## Finding the pressure that gives KYS2 (R-3m) a set minimum direct gap

We want to find the pressure at which the minimum direct gap of KYS2 (R-3m) reaches 3.041 eV, within 0.006 eV. We answer this with calculations using PBE in ABINIT 10.8.3. The runs are limited to 0, 1, 2 and 3 GPa.

The first result, at 2 GPa, is 2.956 eV. The result is too low. One run is not enough to show the direction. So we also run at 0 GPa, which gives 3.039 eV. This is within the tolerance of the target, so the search ends.